In this part I wanted to find out at which strain along [001] under uniaxial stress the Fermi velocity of ZrWC2 (Pmm2) reaches 2.91 ×10⁵ m/s, within 0.01 ×10⁵ m/s. To answer this I ran calculations with PBE in VASP. Only -3, -2, -1 and 0 % could be used as settings in my runs.

The first calculation was at 0 %, and the result was 2.87 ×10⁵ m/s. I began with the extreme setting, but the value it gave was too low. All remaining settings lay on one side of it. With -1 % I obtained 2.91 ×10⁵ m/s. The result is within the tolerance, which ended the search after two runs.